The strain along [11-20] under uniaxial stress is sought at which the volume per atom of SiGe2 (P3m1) comes to 21.95 Å³, to within 0.03 Å³. Runs use r2SCAN with VASP 6.6.1. Calculations are available only at -2, -1, 0, +1 and +2 %.

The search begins at 0 % with a result of 21.79 Å³. The value so far is too low. Since stretching a crystal usually gives it more volume, the next run uses +1 %, which gives 21.93 Å³. This satisfies the tolerance. No more settings are tried.